## Density of ZrTiO4 (P-4m2) as a function of pressure

This search looks for the pressure at which the density of ZrTiO4 (P-4m2) comes to 5.52 g/cm³, to within 0.02 g/cm³. PET-OMAD-S+D3(BJ) calculations, run in UPET. The available settings are 0, 5, 10 and 20 GPa, and no others can be run.

Run 1: 20 GPa, result 6.01 g/cm³.

Current result: too high. Because pressure raises the density, 5 GPa is the setting to try next. The run gives 5.66 g/cm³.

The last two runs put the target at about −1.0 GPa on a straight line. The closest setting, 0 GPa, gives 5.53 g/cm³.

That meets the target of 5.52 g/cm³ within tolerance. Search closed after three runs.